The share of Cd replaced by Zn at which Cd3Se2S (R3) reaches the wanted volume per atom

Our aim was to tune the share of Cd replaced by Zn until the volume per atom of Cd3Se2S (R3) came within 0.2 Å³ of 26.5 Å³. All runs were done in VASP 6.6.1 with PBEsol. The calculations could be done at 0, 16.7, 66.7, 83.3 and 100 % only.

At 16.7 %, the result is 26.0 Å³. The result is too low. With only one point the direction is unclear, so we checked 66.7 % as well: 23.1 Å³. The direction was wrong. On the other side, at 0 %, the result is 27.1 Å³. Neither 0 % nor 16.7 % gets within the tolerance of the target, even though 26.5 Å³ lies between their results and no setting lies between them. The best we have is 16.7 % at 26.0 Å³. Interpolating linearly gives an estimate of about 9 %.